We want the biaxial strain in the (110) plane that brings the in-plane stress of NbRh3 (Cu3Au type) to 16.0 GPa, allowing 2.0 GPa either way. Calculations with PBEsol in the unnamed code settle this. We can only run the calculation at -3, -1.5, +1.5 and +3 %.

The starting point is +1.5 %, with a result of 8.3 GPa. So far the result is too low. We know that more stretching needs more tensile stress, and that points the search toward +3 %. The run with +3 % gave 15.6 GPa. This meets the target of 16.0 GPa within the tolerance, so no further runs are needed.